How to find the pressure that gives MgSnBi2O6 (Cm) a wanted minimum direct gap

Here we search for the pressure that gives MgSnBi2O6 (Cm) a minimum direct gap of 3.10 eV, with a tolerance of 0.01 eV, by running PBE calculations in VASP. Runs are available at 0, 2.5, 5 and 7.5 GPa and at no other settings.

To begin, we try 5 GPa. The result is 3.00 eV. Since the value is too low and one run gives no direction, we probe at 0 GPa. This gives 3.10 eV. This is within the tolerance of the target, so the search ends here after two runs.